At which biaxial strain in the (001) plane does the mean nearest-neighbour distance of GaAlP2 (Pmn2_1) come to 2.374 Å, within 0.002 Å? Calculations with PBE, carried out in GPAW 26.7.0, are used to answer this. The settings for which runs can be made are limited to -3, -1.5, 0, +1.5 and +3 %. Values between or beyond these cannot be calculated.

The initial calculation at 0 % yields 2.388 Å. The result so far is too high, and since stretching a crystal usually moves its atoms apart, the setting -3 % is the appropriate next step. It gives 2.363 Å. Drawing a straight line through the last two points puts the target near -1.7 %. The next run is therefore made at -1.5 %, the nearest available setting, and gives 2.375 Å. The target is thus met within the tolerance, and the search concludes after three runs.